The question here is at which pressure the volume per atom of ZrMo3N4 (P-3m1) reaches 10.42 Å³, within 0.02 Å³. It is answered with r2SCAN calculations in VASP 6.6.1. For this question the available runs cover 0, 3, 6, 9 and 12 GPa only.

Starting at 0 GPa, the calculation gives 10.52 Å³. The value so far is too high, and since pressure lowers the volume per atom, the next setting to try is 3 GPa, which gives 10.43 Å³. This result lies within the tolerance, and the search ends.